Using VASP 6.6.1 with PBE, we search for the biaxial strain in the (001) plane giving SrH2 (Pnma) a volume per atom of 14.68 Å³, within 0.04 Å³. Only the settings -3.6, -2.4, -1.2 and 0 % are available for runs.

A first run at 0 % returns 14.95 Å³.

It is known that stretching a crystal usually gives it more volume. As the current value is too high, the search moves to −2.4 % and obtains 14.45 Å³.

From a straight line through the two latest results, the target should lie near −1.3 %. The closest setting, −1.2 %, gives 14.70 Å³.

The target of 14.68 Å³ is thus met within the tolerance after three runs.